### Search among crystals that contain zirconium for a set effective hole mass

Target: an effective hole mass of 1.92 mₑ, within 0.08 mₑ, for one of 15 crystals that contain zirconium. Calculations are done one at a time with r2SCAN in VASP.

Known band gap values for the candidates, from earlier calculations:

| candidate | structure | band gap (eV) |
|---|---|---|
| Zr2TeS3 | C2 | 1.50 |
| ZrGeO4 | P-42_1m | 3.15 |
| ZrHfSi2O8 | Immm | 2.18 |
| ZrHfO4 | P2_12_12 | 4.93 |
| Zr2CN4 | P-3m1 | 2.33 |
| Zr2Hf4SiGeO16 | P-4m2 | 4.42 |
| Zr2TiPb3O9 | Pm | 3.00 |
| ZrRuTe | half-Heusler | 1.37 |
| MgZrN2 | P3m1 | 2.63 |
| ZrSO | P4/nmm | 1.19 |
| ZrGeO4 | Pmmn | 1.71 |
| ZrCdCu2Se4 | I-42m | 1.04 |
| ZrS2 | Pca2_1 | 1.26 |
| BaZr2SnO6 | Cmcm | 2.82 |
| ZrSiO4 | Pmn2_1 | 3.07 |

Among crystals that contain zirconium, a larger band gap mostly goes with a larger effective hole mass, according to earlier results. The choice follows this.

Starting with Zr2Hf4SiGeO16, the effective hole mass comes out at 3.01 mₑ. The result is above target. Next comes BaZr2SnO6, whose band gap is smaller at 2.82 eV, and it gives 0.69 mₑ. To bring the value up, ZrGeO4 (P-42_1m) is chosen (band gap 3.15 eV, larger). Result: 1.97 mₑ. Close enough to 1.92 mₑ, so this crystal is the answer. Stopped after three runs.